The aim is to find the pressure giving KHf2BiO6 (Amm2) a band gap of 4.14 eV, accurate to 0.01 eV. Each run is an r2SCAN calculation in VASP 6.6.1. The runs are restricted to 0, 5, 10 and 15 GPa. No other settings can be used.

We start at 0 GPa, which gives 4.08 eV. With the first run at the end of the available range and its result too low, the search can only move one way. Next is 10 GPa, which gives 4.22 eV. A straight line through the last two runs reaches the target at about 4.3 GPa. The nearest available setting is 5 GPa, which gives 4.15 eV. That is within the tolerance, and the search is complete.